**Search among crystals of space group C2 for a crystal with the wanted band gap**

The question is which of 11 crystals of space group C2 has a band gap of 0.920 eV, to within 0.200 eV. The band gap is calculated for one candidate at a time with AM05 in SIESTA. The crystal structures had been relaxed beforehand with PBEsol.

For guidance, the known mean atomic mass of each candidate:

| candidate | mean atomic mass (u) |
|---|---|
| SiSnSe4 | 77.11 |
| Ga3In2As5 | 81.34 |
| Zr3Hf2VN6 | 63.80 |
| ZrSi2O6 | 27.04 |
| Si2CO6 | 18.24 |
| Cd2Ge2Bi3P | 128.50 |
| Cd2Ge2BiAs2P | 94.98 |
| Si2GeO6 | 24.98 |
| Zr6Hf4VAlN12 | 62.80 |
| Sc2GeTe2Se2 | 82.24 |
| Zr3Hf2AlN6 | 61.81 |

For crystals of space group C2, earlier data show a smaller band gap mostly accompanying a higher mean atomic mass. That trend informs which candidate comes next.

1. First up is Cd2Ge2Bi3P, which gives 0.000 eV.
2. Below target, hence a candidate with a lower mean atomic mass: Cd2Ge2BiAs2P, with 94.98 u, giving 0.000 eV.
3. Too low. Moving to a lower mean atomic mass, we try Sc2GeTe2Se2 (82.24 u), which gives 0.227 eV.
4. Since that is too low, SiSnSe4 is run next for its lower mean atomic mass (77.11 u). It gives 0.930 eV.

That is the one. Four runs in all.